**How the share of As replaced by Sb can bring Al5As4P (Imm2) to a wanted transverse speed of sound**

At which share of As replaced by Sb does the transverse speed of sound of Al5As4P (Imm2) come to 2.976 km/s, within 0.020 km/s? This question is answered here with PET-OMat-S calculations in UPET. Only the settings 25, 50, 75 and 100 % were available for the runs.

I started with a run at 100 %, which gives 2.822 km/s.
A value below the target was obtained in the first run, which used a setting at one end of the range. The search is therefore continued on the one remaining side, with 50 %. The result is 3.124 km/s.
According to a straight line through the last two points, the target lies at about 75 %. The nearest setting that can be used is 75 %, which gives 2.962 km/s.
As this falls within the allowed deviation from 2.976 km/s, the search stopped here, having taken three runs in total.